### The lattice parameter c of ScGe2SbTe5 (P3m1) as a function of pressure

The aim is to determine at which pressure the lattice parameter c of ScGe2SbTe5 (P3m1) reaches 16.8086 Å, within 0.0100 Å. This is addressed with calculations at the rev-vdW-DF2 level in VASP 6.6.1. Calculations are available only at 0, 0.5, 1 and 2 GPa.

The first run, at 0 GPa, gives 17.0595 Å.
Because pressure usually shortens the lattice parameters, a value that is too high points to 0.5 GPa as the next setting. This run gives 16.9893 Å.
A straight line through the two most recent results suggests the target near 1.79 GPa. The closest available setting is at 2 GPa, and there the value is 16.8128 Å.
With this result inside the tolerance, the search is complete after three runs.

The table below summarises every run described above, in the sequence in which it was performed.

| pressure (GPa) | c (Å) |
|---|---|
| 0 | 17.0595 |
| 0.5 | 16.9893 |
| 2 | 16.8128 |